# The effective electron mass across crystals that contain indium and the choice of a candidate

The task is to identify, among 12 crystals that contain indium, a crystal whose effective electron mass equals 0.08 mₑ within 0.01 mₑ. Calculations are performed with revPBE in SIESTA for one candidate at a time. The starting point is the band gap of the candidates, taken from earlier calculations and given in the following table.

| candidate | structure | band gap (eV) |
|---|---|---|
| Ga2InP3 | R3 | 0.8 |
| InPN2O | Cm | 2.0 |
| YZn2InSi2N6 | P1 | 1.8 |
| In2SiGeO7 | C2/m | 1.9 |
| YIn2N3 | P-3m1 | 0.6 |
| InP | wurtzite | 0.5 |
| In2Ge2O7 | C2/m | 1.4 |
| ScInN2 | P-4m2 | 1.3 |
| InBN2 | P3m1 | 0.8 |
| Ga2InAsP2 | Imm2 | 0.4 |
| GaInO3 | R32 | 1.2 |
| InP | zinc blende | 0.4 |

Since earlier results for crystals that contain indium show a larger effective electron mass mostly accompanying a larger band gap, this relation serves as a guide in the search.

As the first candidate we take In2SiGeO7. Its effective electron mass comes out at 0.27 mₑ. The result is above the target, so we continue with Ga2InP3, a candidate with a smaller band gap (0.8 eV), and obtain 0.08 mₑ. This lies within the tolerance around the target of 0.08 mₑ, so this crystal is the one sought, found after two runs.